# Setting the density of ZnTe (P6_422) by share of Zn replaced by Hg

At what share of Zn replaced by Hg does the density of ZnTe (P6_422) reach 8.52 g/cm³, within 0.10 g/cm³? Calculations with PBEsol in the unnamed plane-wave code answer this. The available settings are 0, 33.3, 66.7, 83.3 and 100 %. No others can be computed.

Start at 66.7 %. This gives 8.20 g/cm³. That is too low. One run does not show which way to go, so we try 100 %. This gives 8.89 g/cm³.

The linear estimate from the last two runs is about 82 %. We take 83.3 %, the nearest available, and obtain 8.58 g/cm³. The target is 8.52 g/cm³, and this result lies within the tolerance. We stop here.